The question is which strain along [11-20] under uniaxial stress brings the Fermi velocity of WP (WC type) to 6.203 ×10⁵ m/s, within 0.020 ×10⁵ m/s. Runs with rVV10 in VASP 6.6.1 are used to find it. The available runs cover the settings -2, -1, 0, +1 and +2 %. No other setting can be run.

Starting at 0 %, the calculation returns 6.326 ×10⁵ m/s.

Since the value is too high and one run gives no direction, the next run is at +2 %. It yields 6.088 ×10⁵ m/s.

A linear estimate from the last two results points to about +1.0 %. The run at +1 %, the closest available setting, gives 6.211 ×10⁵ m/s.

The target was 6.203 ×10⁵ m/s, and this result lies within the tolerance. The search therefore ends.